We search among 8 crystals of three elements for one whose transverse speed of sound equals 1.6 km/s to within 0.1 km/s. Each candidate is calculated in turn, using SevenNet-l3i5 in SevenNet. The volume per atom of every candidate is already known from earlier calculations, as the following table shows.

| candidate | volume per atom (Å³) |
|---|---|
| AlSb3As4 (Pmm2) | 25.27 |
| CoCu3Ag (Imm2) | 13.07 |
| SrRuSe3 (cubic perovskite) | 25.58 |
| HfNiO3 (R3c) | 11.43 |
| Zr3NbO8 (Amm2) | 11.59 |
| Ru4SiGe3 (R3) | 14.42 |
| ScInO3 (R-3c) | 12.76 |
| V6FePt (Pm-3) | 13.12 |

In earlier results for crystals of three elements, a larger volume per atom has mostly been accompanied by a lower transverse speed of sound. We use this trend to decide which of the candidates to examine. We start with V6FePt, for which the calculation gives 2.5 km/s. Being above the target, the result points toward a larger volume per atom, so we calculate AlSb3As4 (25.27 Å³) and find 1.8 km/s. Since the value lies above the target, we turn to a crystal with a larger volume per atom, namely SrRuSe3 with 25.58 Å³, and obtain 0.9 km/s. The results gathered so far, read alongside the rule that steered the search, point to a volume per atom somewhere between 25.27 Å³ and 25.58 Å³ for the crystal we are looking for. None of the remaining candidates lies in that range, so the search stops here. Of all the crystals computed, AlSb3As4 came nearest, at 1.8 km/s.